Which of the crystals that contain lanthanum has the wanted density of states near the Fermi level

Sought is a crystal among 11 crystals that contain lanthanum whose density of states near the Fermi level lies within 0.020 states/eV per atom of 0.326 states/eV per atom. Calculations use PBE in VASP 6.6.1, one candidate after another. All structures come from an earlier relaxation with PBEsol, a different method. The mean atomic mass of each candidate is already known:

| candidate | mean atomic mass (u) |
|---|---|
| La2VZnO6 (P4/mmm) | 49.0 |
| La6ZnAlC2 (P4/mmm) | 95.0 |
| LaCdCuAu (F-43m) | 128.0 |
| LaCrAsO (P4/nmm) | 70.5 |
| LaCu2 (P6/mmm) | 88.7 |
| La2VCuS6 (Fm-3m) | 58.5 |
| CsLaTiNbO6 (F-43m) | 50.9 |
| LaGa2 (P6/mmm) | 92.8 |
| La2TiCuS6 (Fm-3m) | 58.2 |
| La2ScRuO6 (P4/mmm) | 52.0 |
| La2TiMnO6 (Fm-3m) | 47.7 |

Guide for the choice: in earlier results for crystals that contain lanthanum, the density of states near the Fermi level is mostly higher where the mean atomic mass is higher. For La2TiMnO6, the first candidate, the calculation gives 0.297 states/eV per atom. Since the value is too low, the search moves to a higher mean atomic mass. The choice is CsLaTiNbO6 (50.9 u), which gives 0.229 states/eV per atom. The result for CsLaTiNbO6 moved away from the target, against the rule of thumb, so mean atomic mass is not all that counts. The search continues. Since the value is too low, the search moves to a higher mean atomic mass. The choice is La2VCuS6 (58.5 u), which gives 0.560 states/eV per atom. Drawing a straight line through the last two results gives a mean atomic mass of about 53.1 u for the target. Next, then, is La2ScRuO6 (52.0 u), with 0.330 states/eV per atom. This is the crystal that was looked for, so the search ends here.